The goal is a volume per atom of 14.77 Å³, within 0.01 Å³, for Re (P6_3/mmc). The setting to adjust is the strain along [0001] under uniaxial stress, and each run uses r2SCAN in VASP. For this exercise, the available settings are limited to 0, +1, +2 and +3 %.

A first calculation at 0 % yields 14.70 Å³.

So far the result is too low, and it is known that stretching a crystal usually gives it more volume. The search therefore continues with +1 % and obtains 14.77 Å³. This result lies within the tolerance, and the search ends here.